## Finding the strain along [0001] under uniaxial stress that gives VAuO2 (R-3m) a target volume per atom

This brief looks for the strain along [0001] under uniaxial stress at which VAuO2 (R-3m) has a volume per atom of 13.46 Å³, to within 0.02 Å³. The calculations use PBE+D3(BJ) and are run with VASP. For reference, the available settings are 0, +0.75, +1.5 and +2.25 %, and no others.

Starting at 0 %, the calculation gives 13.31 Å³. It is known that stretching a crystal usually gives it more volume. With the current value too low, the next setting to try is +0.75 %, which yields 13.41 Å³. Since the change was in the right direction but too small, we continue to +1.5 %, which yields 13.50 Å³. The search ends without a match. The target of 13.46 Å³ lies between the results for +0.75 % and +1.5 %, two neighbouring settings, but neither is within the tolerance. The closest is +1.5 %, with 13.50 Å³. A straight line between the two results reaches the target at about +1.17 %.

Below, the runs described in this text are set out in the order they were done.

```
strain (%),volume per atom (Å³)
0,13.31
0.75,13.41
1.5,13.50
```